**Search over strain along [001] under uniaxial stress for a target volume per atom of AlGaBi2 (P-4m2)**

The aim was to find the strain along [001] under uniaxial stress that brings the volume per atom of AlGaBi2 (P-4m2) to 32.33 Å³, within 0.02 Å³. I calculated it with PET-OMat-S+D3(BJ) in UPET. The answer has to come from runs at -2, -1, 0, +1 and +2 %, as I cannot run at any other setting.

The first run, at -2 %, gives 32.13 Å³.

So far the value is too low. Since stretching a crystal usually gives it more volume, I moved to 0 %, which gives 32.34 Å³.

With this result the search is finished, after two runs in total.

An interpolation between the runs gives about -0.10 % for exactly 32.33 Å³.